For SiGeSn2O8 (Cmm2), we look for the biaxial strain in the (001) plane that gives an effective hole mass of 1.55 mₑ (within 0.01 mₑ). Calculations with PBE in GPAW 26.7.0 will tell us. The answer must come from the settings we can actually run. Those are -1, 0, +1 and +2 %, and only those.

First try: 0 %. This gives 1.57 mₑ. The result lies above the target. One run gives no direction, so we test +1 %. That gives 1.61 mₑ. That moved us away from the target. We turn around and try -1 %. The result is 1.55 mₑ. The result lies within the tolerance. The search is over after three runs.

Below, each run appears once, in the order in which it was made.

<table>
<tr><th>strain (%)</th><th>hole mass (mₑ)</th></tr>
<tr><td>0</td><td>1.57</td></tr>
<tr><td>1</td><td>1.61</td></tr>
<tr><td>-1</td><td>1.55</td></tr>
</table>